Among 11 crystals of two elements, the aim is to find a crystal with a minimum direct gap of 1.253 eV, within 0.100 eV. The calculations use SCAN in VASP and treat one candidate at a time. All structures used here had first been relaxed with PBE. Each candidate's mean atomic mass is known beforehand and is shown in the following table.

```json
[
  {"candidate": "Ge3N4 (I-43d)", "mean atomic mass (u)": 39.13},
  {"candidate": "WSe3 (P-42_1m)", "mean atomic mass (u)": 105.19},
  {"candidate": "MnTe (NiAs type)", "mean atomic mass (u)": 91.27},
  {"candidate": "GeO2 (Cc)", "mean atomic mass (u)": 34.88},
  {"candidate": "Si2Sn (Imm2)", "mean atomic mass (u)": 58.29},
  {"candidate": "CdS (wurtzite)", "mean atomic mass (u)": 72.23},
  {"candidate": "HfO2 (P4_2/mnm)", "mean atomic mass (u)": 70.16},
  {"candidate": "Ga2O3 (R-3c)", "mean atomic mass (u)": 37.49},
  {"candidate": "Ta2O5 (Cmmm)", "mean atomic mass (u)": 63.13},
  {"candidate": "AgTe (Pnma)", "mean atomic mass (u)": 117.73},
  {"candidate": "AlN (zinc blende)", "mean atomic mass (u)": 20.49}
]
```

Since earlier results for crystals of two elements show that those with a higher mean atomic mass mostly have a smaller minimum direct gap, the mean atomic mass of each candidate offered a guide to where its minimum direct gap would lie. Ga2O3 is calculated first. Its minimum direct gap is 3.153 eV. The result is too high. Turning to a higher mean atomic mass, the next candidate is CdS (72.23 u), which gives 1.497 eV. This is too high, so a crystal with a higher mean atomic mass is next: MnTe, whose mean atomic mass is 91.27 u. It gives 0.996 eV. For reference, the mean atomic mass sought lies in the interval from 72.23 u to 91.27 u, as follows from the results so far and the rule used to choose candidates. The untried candidates all lie outside this interval. The search therefore closes without a match, and the closest computed value is 1.497 eV, for CdS.